**Biaxial strain in the (0001) plane as a control on the mean nearest-neighbour distance of V2AlC (P6_3/mmc)**

Calculations with PBE in SIESTA are used to determine the biaxial strain in the (0001) plane at which V2AlC (P6_3/mmc) has a mean nearest-neighbour distance of 2.197 Å, to within 0.001 Å. No settings other than -2, -1, 0, +1 and +2 % were considered in the runs.

At 0 %, the initial run returns 2.203 Å. The current value is too high, and the physics offers a clear guide here: stretching a crystal usually moves its atoms apart. Following this, the search turns to −2 %, where the value is 2.191 Å. Fitting a straight line to the last two results gives an estimate of about −1.0 %. The nearest available choice is −1 %, where the calculation returns 2.197 Å. With the result now inside the tolerance, the search ends. It required three runs in all.